## Tuning the transverse strain of Co2Ir (P3m1) through the strain along [1-100] under uniaxial stress

To find the strain along [1-100] under uniaxial stress that brings the transverse strain of Co2Ir (P3m1) to -0.277 % within 0.030 %, a series of PBE calculations was run in VASP. Calculations are, however, available only at -1, -0.5, +0.5 and +1 %, so the answer must be drawn from these settings alone.

The first run, at -1 %, gives 0.269 %.

+0.5 % is the setting taken next. The reasoning is straightforward: the value is at present too high, and a crystal that is stretched in one direction usually shrinks across it. At +0.5 % the calculation gives -0.132 %.

A straight line through the last two runs reaches the target at about +1.04 %. The nearest available setting is +1 %, which gives -0.261 %.

This falls within the tolerance, and the search concludes after three runs.